A target electron affinity among films that contain cadmium

This section searches 14 films that contain cadmium for an electron affinity of 3.869 eV, with a tolerance of 0.080 eV. Each candidate is calculated in turn with r2SCAN using the unnamed code. The geometries had been optimized with PBEsol prior to the calculations reported here.

The band gap of the candidates, as obtained in earlier calculations, is summarised in the following table.

| candidate | crystal structure | film | band gap (eV) |
|---|---|---|---|
| RbCd4As3(11-20) | R-3m | 8.9 Å | 0.418 |
| Ca3CdO4(110) | P4/mmm | 11.9 Å | 2.382 |
| TiCdCu2S4(100) | I-42m | 10.9 Å | 0.881 |
| MgCdSeS(11-20) | P3m1 | 6.3 Å | 2.940 |
| CdTiO3(10-11) | R-3 | 4.3 Å | 2.872 |
| CdSnO3(11-20) | R-3 | 5.5 Å | 1.835 |
| Zn2CdHgS4(11-20) | P3m1 | 9.8 Å | 1.980 |
| SrCaCd4Sb4(010) | C2/m | 4.7 Å | 1.563 |
| CdTe(110) | zinc blende | 11.5 Å | 1.797 |
| ZnBe2CdTe3Se(010) | Cm | 8.2 Å | 2.550 |
| MgZn2CdS4(11-20) | P3m1 | 9.8 Å | 2.838 |
| ZnCd3HgTe5(010) | Cm | 9.1 Å | 1.707 |
| Zn2Cd2TeS3(11-20) | P3m1 | 4.0 Å | 3.066 |
| Zn4CdS5(11-20) | R3m | 5.8 Å | 2.726 |

Within films that contain cadmium, earlier results link a larger band gap to a smaller value of electron affinity in most cases. The candidates are chosen accordingly.

The first candidate is Zn2Cd2TeS3(11-20), with an electron affinity of 3.174 eV. To raise the value, the next candidate is Ca3CdO4(110), with a smaller band gap of 2.382 eV. Its result is 1.881 eV. With Ca3CdO4(110), the result moved away from the target. The band gap is therefore not all that counts, and further candidates are needed. Because the result is too low, RbCd4As3(11-20) is calculated next. Its band gap of 0.418 eV is smaller, and it yields 3.837 eV. This is the crystal that was looked for, and the search ends.